I searched 14 crystals of three elements for a volume per atom of 31.0 Å³, allowing 0.6 Å³ either way, calculating one candidate at a time with PET-MAD-S 1.6 in UPET.

The mean atomic mass of each candidate was already known. I list it below.

| candidate | structure | mean atomic mass (u) |
|---|---|---|
| CuSbS2 | C2/m | 62.4 |
| HfGeTe4 | Cmc2_1 | 126.9 |
| Ge5Pb4C | R3m | 120.4 |
| Rb2CaH4 | I4/mmm | 30.7 |
| Nb2Pb2O7 | Fd-3m | 64.7 |
| CaZn2N2 | P-3m1 | 39.8 |
| SrHfCl2 | P-3m1 | 84.3 |
| Hf3Ge3N8 | C2 | 61.8 |
| Pd8PI | P-4 | 100.9 |
| CdHgS2 | C2 | 94.3 |
| V2SeS | C2/m | 53.2 |
| HfTiS4 | P-4m2 | 59.1 |
| Li2CN2 | I4/mmm | 10.8 |
| RbClF2 | R-3m | 39.7 |

Among crystals of three elements, the earlier calculations mostly pair a higher mean atomic mass with a larger volume per atom. I applied this rule only to crystals of three elements when choosing the next candidate.

The search began with Ge5Pb4C, which gave a volume per atom of 28.1 Å³. Since the result was too low, the next candidate needed a higher mean atomic mass. I chose HfGeTe4, with 126.9 u, and got 30.8 Å³. HfGeTe4 gives 30.8 Å³, close enough to 31.0 Å³. In total I needed two runs.